For Ru (hcp), the pressure required for a change in volume per atom of −0.7 % within 0.1 % is located by successive PBEsol runs in the unnamed plane-wave code. Calculations are available only at the following settings: 2.5, 5, 7.5 and 10 GPa.

The first run, at 7.5 GPa, gives −2.0 %.

Since the value is too low and its dependence on the setting is unknown, a second point at 2.5 GPa is calculated: −0.7 %.

This lies within the tolerance, and the search ends.